The question here is at which pressure the bulk modulus of CdSe (zinc blende) reaches 57.5 GPa, within 1.0 GPa. We answer it with PBEsol calculations in Quantum ESPRESSO. Runs can be done at 0, 1, 2, 3 and 4 GPa, but not at any setting in between or beyond.

At 4 GPa, the first result is 70.2 GPa.

The value from the first run, taken at one end of the settings, is too high. Settings on one side are all that is left to try. Next comes 2 GPa, giving 61.3 GPa.

A straight line through the last two runs reaches the target at about 1.1 GPa. The nearest available setting is 1 GPa, which gives 56.8 GPa.

That meets the target of 57.5 GPa. The search is complete after three runs.